Choice of a crystal with a prescribed electron affinity from films with (110) faces

Which of 14 films with (110) faces comes to an electron affinity of 1.32 eV, within 0.10 eV? Calculations with HSE06 in VASP 6.6.1, made one candidate at a time, answer this. Before these calculations, I relaxed the crystal structures with PBEsol. I list below the band gap of the candidates, as known from earlier calculations.

| candidate | crystal structure | film | band gap (eV) |
|---|---|---|---|
| SiGe(110) | zinc blende | 7.9 Å, H-capped | 1.900 |
| ZrNF(110) | half-Heusler | 9.1 Å | 4.066 |
| Be5Sn5Sb6P4(110) | – | 11 Å, P at the surface | 0.485 |
| YbH2(110) | Pnma | 4.4 Å | 3.792 |
| LiAlH4(110) | P-43m | 11.3 Å | 4.965 |
| Cu5I2Cl3(110) | – | 9 Å, I at the surface | 2.015 |
| Pb4TeSe2S(110) | P4mm | 15.4 Å | 0.872 |
| InCuTe2(110) | I-42d | 4.4 Å | 1.722 |
| BaS(110) | rock salt | 11.2 Å | 2.501 |
| K2NaF3(110) | – | 11 Å, Na at the surface | 6.487 |
| Cs2PtBr6(110) | – | 8 Å, Br at the surface | 2.758 |
| RbBr(110) | CsCl type | 14.4 Å | 4.650 |
| YAl2N3(110) | Cmc2_1 | 5.0 Å | 2.518 |
| Sc2Ga3N5(110) | – | 8 Å, Sc at the surface | 1.544 |

Among films with (110) faces, a larger band gap has mostly gone with a smaller electron affinity in earlier results. This guided the choice of candidates.

I began with BaS(110), which gave 1.77 eV.

This is too high, so I turned to a crystal with a larger band gap: Cs2PtBr6(110), whose band gap is 2.758 eV. It gave 4.48 eV.

Cs2PtBr6(110) did not follow the expected trend, and its result lies further from the target. Factors other than the band gap evidently play a part. With the result too high, a larger band gap was called for, and K2NaF3(110) (6.487 eV) came next, giving 1.32 eV.

Its value matches the target of 1.32 eV within the tolerance, so this is the crystal I was looking for.